The question for TaIr3 (Cu3Au type) is at which biaxial strain in the (001) plane its Fermi velocity reaches 6.69 ×10⁵ m/s, within 0.02 ×10⁵ m/s. We are answering it with SCAN calculations in VASP. Only 0, +0.75, +1.5 and +2.25 % are open to us as settings for the runs.

Starting from 0 %, we get 6.87 ×10⁵ m/s. A value that is too high from the very end of the range narrows things down to one side. Our next run therefore used +0.75 %, and it returned 6.80 ×10⁵ m/s. From the last two points, a straight line hits the target at roughly +1.93 %. The closest setting on offer is +2.25 %, with a result of 6.53 ×10⁵ m/s. A linear estimate from the last two runs points to about +1.36 %. The nearest available setting is +1.5 %, and it gives 6.68 ×10⁵ m/s. We are now within the tolerance of the target, so no further runs are needed. In total the search took four runs.